For Ta (bcc), the lattice parameter a depends on the pressure. We look for the setting that gives 3.2419 Å, within 0.0040 Å, using EAM in LAMMPS 22 Jul 2025. The available settings are limited to 0, 4, 8, 12 and 16 GPa. Other settings cannot be computed.

The search begins at 0 GPa, and this run gives 3.3040 Å. Here the result is too high. Since pressure usually shortens the lattice parameters, we can tell where to look rather than guess. The next run uses 4 GPa, and it yields 3.2824 Å.

A linear estimate from the last two runs puts the target at about 11.5 GPa. The closest setting we can use is 12 GPa, and it gives 3.2442 Å. This is within the tolerance of the target, so the search ends after three runs.